One of 16 crystals that contain hafnium with a transverse speed of sound of 3.8 km/s, within a tolerance of 0.1 km/s, is sought. The candidates are calculated in turn with PET-OMAD-S, using UPET.

Values of the mean atomic mass, known beforehand for every candidate, are collected in the following table.

```
candidate            mean atomic mass (u)
HfTaNbC3 (Imm2)                     81.40
HfTa2C3 (Immm)                      96.07
Hf2TiC2N (P3m1)                     73.81
Hf3Cu4As2 (P-62m)                  104.39
HfTaMoC3 (Imm2)                     81.90
HfAgSn (P-62m)                     135.02
HfSnN2 (Ima2)                       81.30
HfPtRuSi2 (I-4m2)                  106.16
HfWSi (Pnma)                       130.14
Zr3HfNi4Sn4 (P-43m)                 96.81
HfTiB4 (Pmmm)                       44.93
HfTa2SiC4 (P3m1)                    77.06
Hf2SiGe (Pmmm)                     114.42
HfMoSi (Ima2)                      100.84
Hf2TiC3 (I4/mmm)                    73.48
HfNb7N8 (Cmmm)                      58.81
```

For crystals that contain hafnium, a higher mean atomic mass has mostly been found to go with a lower transverse speed of sound in earlier results, and the choice of the next candidate is guided accordingly. As the first candidate, HfMoSi is taken. Its transverse speed of sound comes out as 2.9 km/s. This result is too low, so a crystal with a lower mean atomic mass is taken next: HfTa2SiC4, with a mean atomic mass of 77.06 u. It gives 2.6 km/s. Against the expectation from the rule of thumb, the value for HfTa2SiC4 lies further from the target. It follows that the mean atomic mass is not all that matters, and further candidates are examined. To raise the result, a crystal with a lower mean atomic mass is required, and HfTiB4, with 44.93 u, is selected. It gives 5.2 km/s. From a straight line through the two most recent results, a mean atomic mass of about 62.23 u is expected to meet the target. The next candidate is HfNb7N8, whose mean atomic mass of 58.81 u comes closest, and the result is 3.8 km/s. With this, the crystal that was sought has been found.